**Screening films with (11-20) faces for a given ionisation energy**

Here we search 13 films with (11-20) faces for an ionisation energy of 4.770 eV within 0.080 eV. We run PBE calculations in VASP, one candidate after the other. Before these calculations, the structures had been relaxed with r2SCAN, which is not the method used for the values here. The following table gives the band gap for each candidate, as obtained in earlier calculations.

| candidate | crystal structure | film | band gap (eV) |
|---|---|---|---|
| CaCd2P2(11-20) | P-3m1 | 6.4 Å | 0.48 |
| GeSnTeSe(11-20) | R3m | 8.4 Å | 0.79 |
| CdZnS2(11-20) | R3m | 5.9 Å | 2.04 |
| Zr2HfS6(11-20) | P-3m1 | 9.4 Å | 0.29 |
| CdHClO(11-20) | P6_3mc | 9.1 Å | 2.93 |
| KClO3(11-20) | R3m | 8.6 Å | 5.39 |
| Al2PN(11-20) | P3m1 | 3.5 Å | 2.72 |
| InP(11-20) | wurtzite | 8.3 Å | 1.50 |
| BaNa2S2(11-20) | P-3m1 | 13.6 Å | 2.48 |
| ScAlO3(11-20) | R3c | 5.1 Å | 3.56 |
| MgCdSeS(11-20) | P3m1 | 6.3 Å | 2.42 |
| Si3Ge2Sn(11-20) | P3m1 | 6.0 Å, H-capped | 1.48 |
| CdSe(11-20) | wurtzite | 6.4 Å | 1.77 |

Among films with (11-20) faces, a larger band gap has mostly gone with a higher ionisation energy in earlier results. This tells us where to look first.

The search starts at CdZnS2(11-20), and the ionisation energy we obtain is 5.924 eV. Since we are above the target, we move to a smaller band gap. The candidate is CaCd2P2(11-20) (0.48 eV), and it gives 4.463 eV. Drawing a straight line through the two latest results, we expect the target at a band gap of about 0.81 eV. We take GeSnTeSe(11-20), at 0.79 eV, and obtain 4.755 eV. This crystal is the one we were looking for, since its result lies within the tolerance of the target.